At which biaxial strain in the (0001) plane does the density of Al10WMo (P312) reach 4.953 g/cm³, within 0.010 g/cm³? I answer this with MACE-MPA-0 calculations in MACE. I can run calculations only at the following settings: -2, -1, 0, +1 and +2 %.

Starting at 0 %, I get 5.023 g/cm³.

So far the result is too high. Because stretching a crystal usually lowers its density, the next run used +2 %. It gives 4.886 g/cm³.

From a straight line through the last two points, the target lies at roughly +1.0 %. I use +1 % and get 4.954 g/cm³.

It matches the target of 4.953 g/cm³ within the tolerance. Search complete.